It was to be determined at which pressure the volume per atom of CdO (rock salt) comes to 12.415 Å³ within 0.040 Å³. Calculations were performed with GPAW 26.7.0 at the PBEsol level. Runs are available at 0, 3, 6 and 12 GPa only.

The first run, at 0 GPa, gave 12.866 Å³. So far the result is too high. It is known that pressure lowers the volume per atom. Accordingly, 6 GPa is chosen as the next setting, and 12.396 Å³ is obtained. The target of 12.415 Å³ is thus met within the tolerance, and the search is ended after two runs. An exact value of 12.415 Å³ would, by interpolation between the runs, correspond to about 5.76 GPa.